The search concerned Ti2O3 (R-3c): at which share of Ti replaced by In would its volume per atom be 10.56 Å³, within 0.10 Å³? It was carried out with PBE in the unnamed code. Calculations could be performed at 0, 25, 50, 75 and 100 %, and at these settings alone.

The first run, at 75 %, gave 12.80 Å³. The value was too high. Since one run alone did not indicate the direction, a second one followed at 50 %, giving 12.04 Å³. By a linear estimate through the last two points, the target lay at about 1 %. At 0 %, the nearest setting that could be used, the result was 10.52 Å³. This lay within the tolerance of the target, and the search ended there after three runs.

The complete record of runs, in the order in which they were made, is given in the following table.

```
share replaced (%)  volume per atom (Å³)
75                                 12.80
50                                 12.04
0                                  10.52
```